Dependence of the mean nearest-neighbour distance of AlIn5N6 (P31m) on share of In replaced by Ga

For AlIn5N6 (P31m), the aim is a mean nearest-neighbour distance of 1.993 Å within 0.006 Å, reached by varying the share of In replaced by Ga. The runs use PBE in VASP 6.6.1. Calculations are available only at the settings 0, 40, 60, 80 and 100 %.

A first calculation at 0 % yields 2.063 Å.

The value from the first run, made at the end of the available range, is too high. The search accordingly moves to the settings that remain on one side, beginning with 40 %, which gives 1.992 Å.

This satisfies the tolerance, which concludes the search.